Finding among crystals that contain zinc a crystal with a target band gap

The target was a band gap of 2.472 eV, with a tolerance of 0.200 eV, and the candidates were 14 crystals that contain zinc. Each run used HSE06@PBE in GPAW and covered a single candidate. Before these calculations, the crystal structures had been relaxed with r2SCAN. For every candidate, the mean atomic mass had been known beforehand. The table below gave it.

```
candidate     structure  mean atomic mass (u)
MgZn2CdO4          P3m1                 41.43
Zn2Al3GaO8           Cm                 29.24
ZnCd5Te6           P31m                116.09
MgZnCd3Te4Se       C222                101.63
SrCa3Zn2N4         Amm2                 39.46
SrZnF4           Cmc2_1                 38.17
Mg3Zn3Se4S2       P-4m2                 54.09
ZnTe           wurtzite                 96.49
Mg3ZnTe4           Cmmm                 81.09
ZnO            wurtzite                 40.69
Mg5ZnO6            P2/m                 23.57
Zn2PHO5             P-1                 26.97
ZnAu2O4          I4_1/a                 74.76
Mg3ZnS4              Cm                 33.32
```

Among crystals that contain zinc, earlier results showed that the band gap was mostly smaller where the mean atomic mass was higher. The search followed this trend. We began with Zn2Al3GaO8 and obtained 4.282 eV. The last value exceeded the target, so Mg3Zn3Se4S2, with its higher mean atomic mass of 54.09 u, was calculated next, giving 2.959 eV. Since the last result was too high, a candidate with a higher mean atomic mass was taken. For Mg3ZnTe4 (81.09 u), 0.739 eV was obtained. The last value fell short of the target, so ZnAu2O4, with its lower mean atomic mass of 74.76 u, was calculated next, giving 2.568 eV. With the value inside the tolerance around the target of 2.472 eV, this crystal was the answer, found after four runs.